This search finds the pressure that gives Sc4S3O3 (P2/m) a lattice parameter c of 7.626 Å, within 0.010 Å. Each run is an r2SCAN calculation in VASP. The accessible settings are limited to 0, 4, 8 and 12 GPa.

The first run, at 8 GPa, gives 7.428 Å.

It is known that pressure usually shortens the lattice parameters. The value so far is too low, so the search continues with 0 GPa, which yields 7.629 Å.

This is within the tolerance, so the search ends.

By interpolation, the setting for exactly 7.626 Å is about 0.12 GPa.